## Finding the thickness of a film with (110) faces at which AlP (zinc blende) reaches a target electron affinity

The question for AlP (zinc blende) is this: at which thickness of a film with (110) faces does its electron affinity come to 4.451 eV, within 0.030 eV? Calculations with HSE06@PBE in GPAW will tell us. The starting point for these calculations was a set of structures already relaxed with PBE. The only settings at which we can run the calculation are 5.8, 9.7, 13.6 and 17.5 Å.

We begin at 5.8 Å, where the calculation yields 4.939 eV.

The first run was made at one end of the range of settings, and its value came out too high. Only settings on one side of it are left to try, so we turn next to 9.7 Å, which gives 4.452 eV.

This meets the target of 4.451 eV within the tolerance, which brings the search to an end.